## Finding the pressure at which AlIn3As3P (Pm) reaches a chosen band gap

For AlIn3As3P (Pm), the question is what pressure gives a band gap of 1.53 eV, within 0.03 eV. Runs at different settings were calculated in VASP 6.6.1 with HSE06+D3(BJ). A separate method, PBE, was used to relax the crystal structures before these calculations were made. Calculations can only be carried out at the following settings: 0, 1.5, 3, 4.5 and 6 GPa.

The first run, at 1.5 GPa, gives 1.14 eV. The value is below the target. Since a single run does not show the direction, a second run at 0 GPa is needed, and it gives 0.99 eV. The last two results suggest, using a straight line, that the target lies at about 5.4 GPa. The run at 6 GPa, the nearest available setting, gives 1.53 eV. This is within the tolerance of the target, so the search ends here.